Target for this series: a mean nearest-neighbour distance of 2.585 Å for Mg2TeS (P3m1), within 0.001 Å, by adjusting the biaxial strain in the (0001) plane. Calculations are done with SevenNet-0 in SevenNet 0.13.0. The accessible settings are limited to -2, -1, 0, +1 and +2 %, and the answer is therefore confined to these values.

At −1 %, the result was 2.577 Å. Given that stretching a crystal usually moves its atoms apart, a value that is too low indicates on which side the next setting should lie. Accordingly, +1 % was chosen and gave 2.582 Å. According to a linear estimate based on the last two runs, the target lies at about +2.2 %. The nearest possible setting is +2 %, and it gave 2.585 Å. This result falls within the accepted tolerance around the target of 2.585 Å. No further setting was tested.